This section follows a search through 11 crystals of three elements for a band gap of 1.038 eV, with a tolerance of 0.200 eV, where each candidate was calculated in turn with SCAN in GPAW 26.7.0.

Previous calculations supply the mean nearest-neighbour distance for all candidates, listed in the table that follows.

```
candidate         structure  mean nearest-neighbour distance (Å)
Ga2AsP                P-4m2                                2.401
K2SiF6                Fm-3m                                1.958
LiAlO2                 P3m1                                1.771
CsCdH3     cubic perovskite                                2.319
AlB3P4                P-43m                                2.055
PbTiO3                 P4mm                                1.984
SrZrO3     cubic perovskite                                2.238
GaAuS2                I-42d                                2.353
ZrInNi2             Heusler                                2.702
LiInO2                P-6m2                                2.089
AlCuO2             P6_3/mmc                                1.877
```

For crystals of three elements, previous results indicate that the band gap is mostly smaller when the mean nearest-neighbour distance is larger, and the search made use of this. The search begins with AlCuO2, which gives a band gap of 2.212 eV. Since the result lies above the target, the next candidate has a larger mean nearest-neighbour distance. It is AlB3P4, at 2.055 Å, and it gives 1.266 eV. From a straight line through the last two results, the target should lie at a mean nearest-neighbour distance of about 2.098 Å. Among the remaining crystals, LiInO2, at 2.089 Å, is closest and gives 0.998 eV. That matches 1.038 eV within the tolerance, so this crystal is the one being looked for.